# Reaching a target mean nearest-neighbour distance in Si6SnC7 (R3m) by varying the biaxial strain in the (11-20) plane

Goal: a mean nearest-neighbour distance of 1.918 Å for Si6SnC7 (R3m), within 0.003 Å, by choosing the biaxial strain in the (11-20) plane. Method: PBE, run in VASP. Runs are available only at -2, -1, 0, +1 and +2 %.

We begin at -2 %. The result is 1.878 Å. So far the value is too low. We know that stretching a crystal usually moves its atoms apart. The search therefore moves to -1 %. The result is 1.892 Å. The last two runs define a straight line. That line hits the target at roughly +0.9 %. The run at +1 %, the nearest setting, gives 1.920 Å. The target was 1.918 Å. This result lies within the tolerance, so we stop after three runs.